From 11 crystals that contain selenium, a crystal with a band gap of 1.72 eV, within 0.04 eV, is to be found. Candidates are calculated singly with r2SCAN-L in VASP 6.6.1. Relaxation of the crystal structures had been carried out with HSE06+D3 in advance. Each candidate is listed below together with its known mean atomic mass.

| candidate | structure | mean atomic mass (u) |
|---|---|---|
| Se2C | P4_2/mnm | 56.65 |
| GeSe2 | P2_1/c | 76.86 |
| Bi4Sb2Te3Se4S2 | P-1 | 122.82 |
| Sb6Te3Se4S2 | P-1 | 99.56 |
| Bi6Te3Se4S2 | P-1 | 134.45 |
| Hf2TiSe4S2 | C2/m | 87.21 |
| BiSb5Te3Se4S2 | P1 | 105.37 |
| GeSeS | P2_1/c | 61.22 |
| Bi3Sb3Te3Se4S2 | P1 | 117.00 |
| AlIn3Se4 | P1 | 85.92 |
| GeSeS | Pc | 61.22 |

For crystals that contain selenium, earlier calculations indicate that the band gap is mostly smaller where the mean atomic mass is higher. Candidates are selected with this in mind. For Bi6Te3Se4S2, the first candidate, the band gap comes out as 1.21 eV. This is too low, so a crystal with a lower mean atomic mass is taken next: Bi3Sb3Te3Se4S2, with 117.00 u. It gives 0.88 eV. The result for Bi3Sb3Te3Se4S2 moved away from the target, against the rule of thumb, so the mean atomic mass is not all that counts. The search is continued. Since the value is too low, AlIn3Se4 is calculated next for its lower mean atomic mass of 85.92 u. The result is 1.14 eV. Since the value is too low, GeSeS (P2_1/c) is calculated next for its lower mean atomic mass of 61.22 u. The result is 1.92 eV. The result is too high. GeSe2, whose mean atomic mass is higher at 76.86 u, follows and gives 1.71 eV. With five runs made in total, this crystal is identified as the one sought.